## Search of crystals of space group P4mm that contain oxygen for a given band gap

Search across 8 crystals of space group P4mm that contain oxygen. Target band gap: 1.0 eV ± 0.1 eV. Each candidate is run with vdW-DF-cx in SIESTA. Before this step, each structure was relaxed with PBEsol. Known mean atomic mass for each candidate:

```
candidate  mean atomic mass (u)
HfNbPb2O6                  78.2
MgZnO2                     30.4
Ba2ZrTiO6                  51.0
NaBiO2                     66.0
KBiO2                      70.0
CuBiO2                     76.1
TiSnPb2O6                  67.7
AgBiO2                     87.2
```

Among crystals of space group P4mm that contain oxygen, earlier results link a higher mean atomic mass to a smaller band gap in most cases. The search uses this to pick the next candidate. The first crystal calculated is AgBiO2, with a band gap of 0.0 eV. The result is below target, so KBiO2, with a lower mean atomic mass of 70.0 u, is next. It gives 0.8 eV. The last two points, joined by a straight line, reach the target at mean atomic mass ≈ 65.7 u. Next NaBiO2 (66.0 u): 1.0 eV. This crystal meets the target within tolerance. The search stops here.